Calculations with PET-OMAD-S in UPET are made for one candidate at a time to find which of 15 films that contain strontium has a surface energy of 0.29 J/m² to within 0.04 J/m². The candidates and their mean nearest-neighbour distances, as obtained in earlier calculations, are listed here.

```json
[
  {"candidate": "Sr5Mg(10-10)", "crystal structure": "R32", "film": "8.1 Å", "mean nearest-neighbour distance (Å)": 3.5644},
  {"candidate": "SrS(001)", "crystal structure": "rock salt", "film": "14.9 Å", "mean nearest-neighbour distance (Å)": 2.9565},
  {"candidate": "SrMg(110)", "crystal structure": "CsCl type", "film": "11.8 Å", "mean nearest-neighbour distance (Å)": 3.4670},
  {"candidate": "SrSi(001)", "crystal structure": "Cmcm", "film": "4.1 Å", "mean nearest-neighbour distance (Å)": 2.7306},
  {"candidate": "Sr2ZnWO6(010)", "crystal structure": "P2_1/c", "film": "11.4 Å", "mean nearest-neighbour distance (Å)": 1.9955},
  {"candidate": "Sr2HfO4(010)", "crystal structure": "Pbam", "film": "15.5 Å", "mean nearest-neighbour distance (Å)": 2.1715},
  {"candidate": "Sr2ZrTiO6(100)", "crystal structure": "I4/m", "film": "5.6 Å", "mean nearest-neighbour distance (Å)": 2.0072},
  {"candidate": "CsSrBr3(100)", "crystal structure": "Pnma", "film": "16.8 Å", "mean nearest-neighbour distance (Å)": 3.0770},
  {"candidate": "SrMg2As2(10-11)", "crystal structure": "P-3m1", "film": "6.8 Å", "mean nearest-neighbour distance (Å)": 2.7176},
  {"candidate": "SrGa2CdPd(110)", "crystal structure": "P4/nmm", "film": "6.6 Å", "mean nearest-neighbour distance (Å)": 2.6859},
  {"candidate": "SrPbCl4(11-20)", "crystal structure": "R-3m", "film": "7.5 Å", "mean nearest-neighbour distance (Å)": 2.9138},
  {"candidate": "Sr2PdO3(010)", "crystal structure": "Immm", "film": "8.0 Å", "mean nearest-neighbour distance (Å)": 2.1612},
  {"candidate": "SrCaSi(100)", "crystal structure": "Pnma", "film": "8.1 Å", "mean nearest-neighbour distance (Å)": 3.0891},
  {"candidate": "Sr2Si(110)", "crystal structure": "Pnma", "film": "4.3 Å", "mean nearest-neighbour distance (Å)": 3.0980},
  {"candidate": "SrPtAs(11-20)", "crystal structure": "P6_3/mmc", "film": "8.4 Å", "mean nearest-neighbour distance (Å)": 2.6453}
]
```

Earlier results for films that contain strontium show that those with a larger mean nearest-neighbour distance mostly have a lower surface energy. This guides the choice of candidates.

The search begins with SrGa2CdPd(110), for which the result is 0.84 J/m².

This is too high, so a crystal with a larger mean nearest-neighbour distance is next: SrMg(110), with 3.4670 Å. It gives 0.39 J/m².

The result is too high. Sr5Mg(10-10), with a larger mean nearest-neighbour distance (3.5644 Å), follows and gives 0.28 J/m².

The search ends here with this crystal. Total: three runs.